# Screening of crystals of space group P4/mmm for a target shear modulus

Which of 8 crystals of space group P4/mmm has a shear modulus of 96.39 GPa, within 1.00 GPa? Candidates are calculated one after another with MACE-MPA-0+D3(BJ), run in MACE.

The candidates and their mean nearest-neighbour distance, taken from earlier calculations:

```
candidate   mean nearest-neighbour distance (Å)
NaLaTi2O6                                  2.09
Ba2ScTaO6                                  2.20
Ba2YTaO6                                   2.23
NaLaHf2O6                                  2.20
NaLaZr2O6                                  2.23
SrCaHf2O6                                  2.22
Na2TaNbO6                                  2.15
CsRbPb2Cl6                                 3.06
```

Among crystals of space group P4/mmm, a larger mean nearest-neighbour distance has mostly gone with a lower shear modulus in earlier results. The choice is guided by this.

A first calculation, for Na2TaNbO6, gives 100.93 GPa. The value lies above the target. A larger mean nearest-neighbour distance is therefore sought, and Ba2ScTaO6, at 2.20 Å, gives 96.76 GPa. The crystal sought has been found.